Search for the biaxial strain in the (111) plane that sets the mean nearest-neighbour distance of SrSnO3 (cubic perovskite)

This section searches for the biaxial strain in the (111) plane that gives SrSnO3 (cubic perovskite) a mean nearest-neighbour distance of 2.2444 Å, with a tolerance of 0.0020 Å. All runs use BLYP+D3(BJ), as implemented in SIESTA. Calculations are available only at -1.5, 0, +1.5 and +3 %.

We start at 0 %, which gives 2.2334 Å.

It is known that stretching a crystal usually moves its atoms apart. With the value so far too low, the search moves to +1.5 %, which yields 2.2434 Å.

The result lies within the tolerance, so the search stops here.